Looking for a shear modulus of 25.38 GPa within 6.00 GPa among 11 crystals of space group R-3m, calculating one candidate at a time with PET-MAD-S 1.6 in UPET. Each candidate's mean nearest-neighbour distance is known from previous calculations and listed below.

```
candidate  mean nearest-neighbour distance (Å)
TaAlC2                                   2.177
Tl2BrCl                                  3.253
NaSbF4                                   2.281
BaPbCl2F2                                2.827
ZrAg                                     3.045
Mg4GaBi                                  2.766
La2PN                                    2.745
ScTaC2                                   2.250
LuAgS2                                   2.718
Ti2GaC                                   2.287
Hf2Mo2CN3                                2.214
```

Earlier results for crystals of space group R-3m show that those with a larger mean nearest-neighbour distance mostly have a lower shear modulus, which helps pick the next candidate.

1. Run 1 is Hf2Mo2CN3, and the shear modulus comes out as 140.12 GPa.
2. Too high, so we chose BaPbCl2F2, with a larger mean nearest-neighbour distance of 2.827 Å. It gives 8.34 GPa.
3. From a straight line through the last two results, we'd want a mean nearest-neighbour distance near 2.748 Å. La2PN comes nearest (2.745 Å) and gives 47.20 GPa.
4. Going by a linear estimate, the target sits at a mean nearest-neighbour distance of about 2.791 Å. We ran Mg4GaBi (2.766 Å), the closest left, and got 26.69 GPa.

That matches 25.38 GPa within the tolerance, so this is our crystal.